The task is to find the share of Ca replaced by Pb that gives CaSe (rock salt) a mean nearest-neighbour distance of 3.04 Å, to within 0.01 Å. The mean nearest-neighbour distance is calculated with vdW-DF-C09 in SIESTA 5.4.2. Only the settings 0, 25, 50, 75 and 100 % can be computed.

Starting at 100 %, we obtain 3.07 Å.

With the first run at the edge of the range and its value too high, one side of the range is closed. The next run is at 75 %. Its value is 3.05 Å.

The result falls within the tolerance around the target. The search is complete after two runs.